**Which volume per atom puts the pressure of GaSb (zinc blende) where we want it**

At what volume per atom does GaSb (zinc blende) reach a pressure of -7.5 GPa, to within 0.2 GPa? Calculations with RPBE+D3(BJ) in VASP 6.6.1 can settle this. Only the following settings are available for the runs: 26.907, 27.48, 29.197 and 30.342 Å³.

Starting at 27.48 Å³, the run gives -3.8 GPa.

At this point the result is too high. The physics helps here: a smaller volume means a higher pressure. So 30.342 Å³ is the sensible next step, and it returns -7.5 GPa.

The result is within the tolerance around the target, which ends the search after two runs.